Target: minimum direct gap of 3.1 eV ± 0.1 eV among 13 crystals that contain scandium. Candidates are calculated one by one with PBE in Quantum ESPRESSO 7.5. Each candidate's mean nearest-neighbour distance is already known from earlier calculations, as listed below.

```
candidate      structure  mean nearest-neighbour distance (Å)
ScTaO4              P2/c                               1.9687
Sc2Ga2InN5          R-3m                               2.2091
ScH2F             P4/mmm                               1.9683
YScAl2N4              Pm                               1.9669
ScAlAg2O4          P-6m2                               2.0584
LiScAg2Cl6         Fm-3m                               2.6650
ScTaO4             I-4m2                               2.0001
ScAlN2            Pna2_1                               1.9480
NaScSe2             R-3m                               2.8026
Sc2AlGaN4         P4/mmm                               2.1480
LuYSc2O6          P4/mmm                               2.1620
ScAuSn      half-Heusler                               2.8186
ScNiSb      half-Heusler                               2.6478
```

Earlier results for crystals that contain scandium show that those with a larger mean nearest-neighbour distance mostly have a smaller minimum direct gap. This guides the choice of the next candidate.

Starting with ScH2F: 2.2 eV.

Below target. Next is ScAlN2, with a smaller mean nearest-neighbour distance of 1.9480 Å: 3.1 eV.

The result is close enough to 3.1 eV, and the search ends with this crystal.